We want to find the share of Cd replaced by Zn at which CdS (zinc blende) has a Poisson's ratio of 0.3664, allowing 0.0030 either way. Each run is a calculation with PBEsol in VASP 6.6.1. Runs are available at 0, 25, 50, 75 and 100 % and at no other settings.

Our starting point is 100 %, which gives 0.3098.
The value from the first run, made at the end of the range, is too low. The remaining settings all lie on one side, so 75 % comes next. It yields 0.3324.
Since the last step helped but fell short, the next run is at 50 %, further along. It gives 0.3427.
We moved in the right direction, just not far enough. At 25 % we get 0.3569.
A straight line through the last two runs reaches the target at about 8 %. The nearest available setting is 0 %, which gives 0.3719.
None of the available settings gives a result within the tolerance. The target of 0.3664 falls between the results for 0 % and 25 %, which are neighbours. The closest is 0 %, with 0.3719. Linear interpolation between the two results suggests the target would be met at about 9 %.